At what biaxial strain in the (010) plane does the density of Sr3ZrSn2O9 (Cmmm) reach 5.96 g/cm³, within 0.02 g/cm³? Calculations with PBEsol in VASP answer this. Calculations can be run at -2, -1, 0, +1 and +2 % and at no other settings.

The first calculation is done at +2 %. It gives 5.81 g/cm³. A value that is too low calls for a change of setting. It is known that stretching a crystal usually lowers its density. This points to 0 %. With 0 %, the value is 5.96 g/cm³. That is within the allowed distance from 5.96 g/cm³. The search is complete.